The task is to find a crystal with a formation energy of 0.16 eV/atom, within 0.01 eV/atom. There are 9 crystals of space group P3m1 that contain tin to choose from. We calculate them one by one with LDA in GPAW. Below is the mean nearest-neighbour distance of each candidate, as found in earlier calculations.

| candidate | mean nearest-neighbour distance (Å) |
|---|---|
| GeSn | 2.5968 |
| Ge6SnPb | 2.5082 |
| Si2Sn | 2.4457 |
| Ti2GeSnC2 | 2.1004 |
| SnSeS | 2.6143 |
| Hf2GeSnC2 | 2.1858 |
| CoCuSnBi | 2.5279 |
| V2GeSnC2 | 2.0422 |
| Co2NiSn2 | 2.4309 |

Earlier results for crystals of space group P3m1 that contain tin show a pattern. Those with a larger mean nearest-neighbour distance mostly have a lower formation energy. We use this to choose the next candidate. We begin with Ge6SnPb and obtain 0.12 eV/atom. This lies below the target. So we move to a smaller mean nearest-neighbour distance. Co2NiSn2 has 2.4309 Å and gives -0.11 eV/atom. This goes against our guide. The result for Co2NiSn2 is further from the target. Clearly the mean nearest-neighbour distance does not decide everything. The search goes on. Since the result is too low, the next candidate should have a smaller mean nearest-neighbour distance. We take Hf2GeSnC2 (2.1858 Å) and get 0.16 eV/atom. With this crystal the search is complete.